The aim is to find the strain along [0001] under uniaxial stress at which Al2GaInO6 (R3) has a uniaxial stress of 3.0 GPa, within 0.4 GPa. The runs use SevenNet-l3i5 in SevenNet. Runs can be made at -1.6, -0.8, +0.8 and +1.6 % only.

The search starts at +1.6 %. This gives 4.3 GPa.

The result so far was too high. Since more stretching needs more tensile stress, the next run used +0.8 %. It gave 2.2 GPa.

No available setting met the tolerance. The target of 3.0 GPa lies between the results for +0.8 % and +1.6 %, but neither is close enough. The closer result came from +0.8 %, with 2.2 GPa. A straight line between the two results reaches 3.0 GPa at about +1.10 %.